Calculations with PBE in CP2K were used to find the thickness of a film with (001) faces at which TiO2 (I4_1/amd) has an electron affinity of 4.778 eV, within 0.006 eV. The crystal structures had been relaxed beforehand with a different method, PBEsol. Runs can be performed at 7.2, 9.6, 11.9 and 14.3 Å, and at no other setting.

The first run, at 14.3 Å, gave 4.827 eV. Starting at the limit of the range, the first run gave too high a value. The remaining settings all lie on one side of it. Of these, 11.9 Å comes next. Its run gives 4.809 eV. The last change moved toward the target but fell short. A run further on, at 9.6 Å, gave 4.780 eV. This meets the tolerance. In total, the search required three runs.